Screening crystals of space group C2/m for a target maximum zone-centre phonon frequency without LO shift

Among 9 crystals of space group C2/m, one with a maximum zone-centre phonon frequency without LO shift of 210 cm⁻¹, within 20 cm⁻¹, is sought. The maximum zone-centre phonon frequency without LO shift is obtained with MACE-MPA-0 in MACE 0.3.16, one candidate per run. The following table gives the known mean atomic mass of each candidate.

| candidate | mean atomic mass (u) |
|---|---|
| Hf2TiWC4 | 79.6 |
| Sc5In2N7 | 39.5 |
| Nb3Mo4 | 94.6 |
| YSc3Al2N6 | 30.1 |
| LaTaPb2O6 | 83.0 |
| VMoSn2S8 | 53.4 |
| AlInO3 | 38.0 |
| Ni5Au2 | 98.2 |
| Zr3GeO8 | 39.5 |

The candidates are crystals of space group C2/m. For such crystals of space group C2/m, earlier results link a higher mean atomic mass with a lower maximum zone-centre phonon frequency without LO shift in most cases. The choice relies on this link. Starting with Hf2TiWC4, the result is 703 cm⁻¹. The result is too high, so the next candidate has a higher mean atomic mass: Ni5Au2, at 98.2 u. It gives 211 cm⁻¹. This crystal is the one that was looked for, and the search ends here.